**Searching among crystals of three elements for a given Debye temperature**

Which of 12 crystals of three elements has a Debye temperature of 549 K, within 10 K? The Debye temperature is calculated with optB86b-vdW in VASP, one candidate at a time. Previous calculations provide the volume per atom for each candidate, shown in the table.

| candidate | structure | volume per atom (Å³) |
|---|---|---|
| MoSiGe | P3_212 | 14.419 |
| Sc4Al3Ru | Im-3m | 18.246 |
| LiAl2Rh | Heusler | 13.607 |
| Ru3GaC | Pm-3m | 12.841 |
| Al4PN3 | P-43m | 12.731 |
| BaSnO3 | cubic perovskite | 14.259 |
| ScAl3N4 | P-43m | 11.494 |
| TaMoC2 | P4/mmm | 10.745 |
| AlRu2Si | P4/mmm | 12.892 |
| Sc3AlN4 | P-43m | 13.410 |
| In4PN3 | P-43m | 18.046 |
| ZrTaC2 | P4/mmm | 11.932 |

Guide for the choice: in earlier results for crystals of three elements, the Debye temperature was mostly lower where the volume per atom was larger.

Starting with BaSnO3, the Debye temperature comes out at 500 K.

The result is below the target. We move to a smaller volume per atom and take Sc3AlN4 (13.410 Å³), which gives 536 K.

Linear estimate: volume per atom ≈ 13.103 Å³. Closest remaining candidate: AlRu2Si, at 12.892 Å³. Result: 543 K.

This crystal is the one sought, and the search ends here.